The question is which of 11 crystals of space group P1 reaches a transverse speed of sound of 2.537 km/s, within 0.060 km/s. Candidates are calculated one after another using GFN1-xTB in tblite. Known volume per atom of the candidates, taken from earlier calculations:

| candidate | volume per atom (Å³) |
|---|---|
| HfSi4GeN8 | 11.28 |
| Al6GaBP8 | 20.32 |
| AlGaInAs3 | 23.38 |
| Al3Ga3AsP5 | 21.99 |
| Al6Ga4In2As3P9 | 22.54 |
| AlGa4InAs3P3 | 23.11 |
| AlGa2As2P | 22.78 |
| Al3Ga2InAs4P2 | 22.67 |
| B4AsPN2 | 10.21 |
| Ga6In2SbAsP6 | 23.84 |
| Al3Ga3As4P2 | 22.38 |

The choice follows earlier results for crystals of space group P1: those with a larger volume per atom mostly have a lower transverse speed of sound. Starting with Al3Ga2InAs4P2: 2.382 km/s. Since the value is too low, Al3Ga3AsP5 is tried next for its smaller volume per atom of 21.99 Å³. It gives 3.307 km/s. Since the value is too high, Al6Ga4In2As3P9 is tried next for its larger volume per atom of 22.54 Å³. It gives 2.914 km/s. Search closed without a match. The results so far and the search rule put the wanted volume per atom between 22.54 Å³ and 22.67 Å³, but no untried candidate falls in that range. Closest: Al3Ga2InAs4P2, at 2.382 km/s.